### Setting biaxial strain in the (0001) plane so that MgCdC2O6 (R-3) has the wanted band gap

HSE06@PBE calculations in GPAW are used to find the biaxial strain in the (0001) plane at which MgCdC2O6 (R-3) has a band gap of 5.418 eV, to within 0.005 eV. The crystal structures had been relaxed with PBE before these calculations. Only the settings -1.5, -1, -0.5 and 0 % are open for runs.

The first run, at 0 %, gives 5.353 eV. The first run used a setting at one end of the available range, and its value came out too low. Only settings on one side remain, so the next run uses -0.5 %. It gives 5.387 eV. Drawing a straight line through the last two results gives about -0.96 %. -1 % is the nearest setting and yields 5.419 eV. That lies close enough to the target of 5.418 eV, and the search stops here after three runs.